Target: a lattice thermal conductivity at 300 K of 451.56 W/(m K) for BP (zinc blende), give or take 9.00 W/(m K). The setting to find is the pressure. Calculations are done with PET-MAD-S 1.6 in UPET 0.3.1. The available settings are 0, 3, 6 and 12 GPa. There are no runs at any other setting.

At 3 GPa, the result is 493.41 W/(m K). That is too high, and one run does not tell us which way to go. So a second run at 6 GPa: it gives 536.32 W/(m K). On a straight line through the last two results, the target sits at about 0.1 GPa. At 0 GPa, the nearest setting, we get 452.73 W/(m K). This lies within the tolerance of the target, and the search is done.